The target is a surface energy of 2.3 J/m², within 0.1 J/m², among 13 films that contain tungsten. We evaluate the candidates singly with r2SCAN in VASP.

The table below lists the mean nearest-neighbour distance of every candidate from earlier calculations.

| candidate | crystal structure | film | mean nearest-neighbour distance (Å) |
|---|---|---|---|
| ReW2(001) | Fmmm | 6.6 Å | 2.65 |
| WAs(110) | I4_1md | 4.7 Å | 2.52 |
| TaWN2(11-20) | P-6m2 | 7.2 Å | 2.12 |
| AgW2(001) | Fmmm | 20.8 Å | 2.71 |
| VWGe4(110) | C2/m | 6.1 Å | 2.57 |
| TiW(100) | Cmmm | 6.3 Å | 2.64 |
| BaWO4(110) | I4_1/amd | 8.5 Å | 1.94 |
| TiW3(100) | C2/m | 8.9 Å | 2.68 |
| TaW6(10-10) | R-3 | 6.8 Å | 2.65 |
| Ta2W2Mo3(110) | C2/m | 13.1 Å | 2.68 |
| TaW3Si8(001) | C2/m | 11.9 Å | 2.55 |
| Ti2NbWO8(001) | Immm | 10.2 Å | 1.92 |
| CoWP(001) | Pnma | 6.7 Å | 2.23 |

Earlier work on films that contain tungsten shows the surface energy mostly rising together with the mean nearest-neighbour distance, so candidates with a larger mean nearest-neighbour distance are expected to have a higher surface energy. For Ti2NbWO8(001), the first candidate, we obtain a surface energy of 0.9 J/m². Since the value lies below the target, we choose a larger mean nearest-neighbour distance and calculate TaWN2(11-20) (2.12 Å), which gives 2.3 J/m². The search therefore ends with this crystal after two runs.